Selecting a crystal from crystals that contain gallium by its density

The aim is to find which of 11 crystals that contain gallium has a density of 4.41 g/cm³, within 0.07 g/cm³. The density is calculated for one candidate at a time, with PBEsol in CP2K. The candidates and their known mean atomic masses are listed below.

| candidate | mean atomic mass (u) |
|---|---|
| Ga4Sb3P (Amm2) | 84 |
| AlGaO3 (R3c) | 29 |
| GaInP2 (P3m1) | 62 |
| Cs4VGaCl12 (R-3m) | 60 |
| AlGaIn2Sb2As2 (Cm) | 90 |
| SrGaSnH (P3m1) | 69 |
| AlGa2InP4 (Amm2) | 51 |
| LiGaO2 (P4_12_12) | 27 |
| SrGa2 (P6/mmm) | 76 |
| AlGaS3 (R-3) | 39 |
| Nb3Ga2W3 (R32) | 121 |

For crystals that contain gallium, earlier results link mean atomic mass and density. Those with a higher mean atomic mass mostly have a higher density. This relation guides the choice.

Beginning with Cs4VGaCl12, the calculated density is 3.40 g/cm³. Being below the target, this calls for a candidate with a higher mean atomic mass. SrGaSnH, at 69 u, gives 5.26 g/cm³. A straight line through the last two results puts the target at a mean atomic mass of about 65 u. Of the crystals left, GaInP2 comes nearest (62 u) and gives 4.45 g/cm³. The target is reached with GaInP2, which gives 4.45 g/cm³, after three runs.